Search for a prescribed formation energy among crystals that contain molybdenum

The target is a formation energy of -0.79 eV/atom within 0.03 eV/atom. Candidates are 10 crystals that contain molybdenum, calculated successively with PBE in CP2K.

Previously calculated mean nearest-neighbour distances of the candidates are given below.

```json
[
  {"candidate": "TiMo3", "structure": "Cmmm", "mean nearest-neighbour distance (Å)": 2.716},
  {"candidate": "Nb3Co12Mo", "structure": "P4/mmm", "mean nearest-neighbour distance (Å)": 2.538},
  {"candidate": "W7Mo", "structure": "P-4m2", "mean nearest-neighbour distance (Å)": 2.605},
  {"candidate": "Ni2Pt2WMo3", "structure": "Pmm2", "mean nearest-neighbour distance (Å)": 2.699},
  {"candidate": "ZrNbMo2N4", "structure": "Cmmm", "mean nearest-neighbour distance (Å)": 2.201},
  {"candidate": "TaMoCN", "structure": "R3m", "mean nearest-neighbour distance (Å)": 2.135},
  {"candidate": "La2VMoN4", "structure": "P-6m2", "mean nearest-neighbour distance (Å)": 2.247},
  {"candidate": "RuMo", "structure": "R-3m", "mean nearest-neighbour distance (Å)": 2.763},
  {"candidate": "TaW2Mo", "structure": "P4mm", "mean nearest-neighbour distance (Å)": 2.761},
  {"candidate": "CaHfMoO6", "structure": "F-43m", "mean nearest-neighbour distance (Å)": 2.034}
]
```

Earlier results show that crystals that contain molybdenum with a larger mean nearest-neighbour distance mostly have a higher formation energy. The selection follows this trend. The first candidate, Ni2Pt2WMo3, gives -0.15 eV/atom. Since the value lies above the target, we turn to Nb3Co12Mo, whose mean nearest-neighbour distance is smaller at 2.538 Å. It gives -0.08 eV/atom. Nb3Co12Mo departs from the expected trend, moving away from the target. Factors beyond the mean nearest-neighbour distance matter, and the search continues. To lower the result, the next candidate has a smaller mean nearest-neighbour distance: La2VMoN4 at 2.247 Å, yielding -0.78 eV/atom. This is the crystal sought, found after three runs.